Of 12 crystals of space group R32, one is sought whose Debye temperature is 541.82 K, within 10.00 K. Runs use r2SCAN in the unnamed code, one candidate after another. The table lists the mean atomic mass of each candidate, which is already known.

| candidate | mean atomic mass (u) |
|---|---|
| TaV2N3 | 54.1 |
| AlInO3 | 38.0 |
| ZnSnO3 | 46.4 |
| TaMo2N3 | 69.1 |
| LiTa2AgO6 | 57.3 |
| YGaO3 | 41.3 |
| YAlO3 | 32.8 |
| Ta2WN3 | 98.0 |
| Ti3Al2W3 | 93.6 |
| ScGaO3 | 32.5 |
| ScAlO3 | 24.0 |
| AlGaO3 | 28.9 |

For crystals of space group R32, earlier results link a higher mean atomic mass with a lower Debye temperature in most cases. That trend steers the choice of candidate.

First candidate: YAlO3. It gives 610.10 K. That is too high, so next comes a crystal with a higher mean atomic mass: ZnSnO3, at 46.4 u. It gives 446.61 K. A straight line through the last two results puts the target at a mean atomic mass of about 38.5 u. Of those left, AlInO3 comes nearest (38.0 u) and gives 609.58 K. Joining the last two points with a straight line gives a mean atomic mass near 41.5 u. YGaO3, with 41.3 u, is nearest among the rest and gives 503.52 K. The search stops here without a result. The target was 541.82 K. Going by the rule and the values gathered, the mean atomic mass should lie between 38.0 u and 41.3 u, yet no candidate still to be tried falls within those bounds. YGaO3 came closest, at 503.52 K.